## Finding the right pressure for a chosen band gap in WMoO6 (Amm2)

We look for the pressure that gives WMoO6 (Amm2) a band gap of 1.265 eV, within 0.006 eV. Each run is a vdW-DF2 calculation in SIESTA 5.4.2. Runs were possible at a fixed set of settings only. These were 0, 1.5, 3, 4.5 and 6 GPa.

The first run is at 6 GPa. It gives 1.144 eV.
A value that is too low at an end of the range leaves just one direction to go. So the search moves to 4.5 GPa. This run gives 1.165 eV.
That step went the right way but not far enough. So we go on to 1.5 GPa. It gives 1.217 eV.
A linear estimate from the last two results points to about -1.3 GPa. We run the closest setting, 0 GPa, and get 1.269 eV.
The target is reached, and the search ends after four runs.